# Finding the pressure that gives BaSnO3 (cubic perovskite) a chosen volume per atom

We look for the pressure at which BaSnO3 (cubic perovskite) has a volume per atom of 13.609 Å³, within 0.070 Å³, using PBEsol in VASP 6.6.1. The set of possible settings is limited to 0, 5, 10 and 20 GPa.

The search begins with a run at 0 GPa, which gives 14.036 Å³. Our value is too high. It is known that pressure lowers the volume per atom. Following that, we try 10 GPa and obtain 13.251 Å³. From the last two runs, a linear estimate places the target at about 5.4 GPa. At 5 GPa, the nearest available setting, we obtain 13.611 Å³. That is within the tolerance, which ends the search after three runs.